Target: a band gap of 3.6 eV for GaN (wurtzite), within 0.1 eV. Setting varied: pressure. Method: G0W0@PBE in VASP 6.6.1. Structural relaxation was done separately, with PBEsol, ahead of the calculations reported here. Only the settings 0, 4, 8 and 12 GPa can be used here, so any value in between has to be judged from these runs.

Starting at 0 GPa, we obtain 3.1 eV. We began at the edge of the range of settings, and the value fell short. The search can only continue on the remaining side, and the next candidate is 8 GPa, giving 3.4 eV.

A straight line through the last two runs reaches the target at about 13.3 GPa. The nearest available setting is 12 GPa, which gives 3.6 eV. That meets the target within the tolerance, which ends the search after three runs.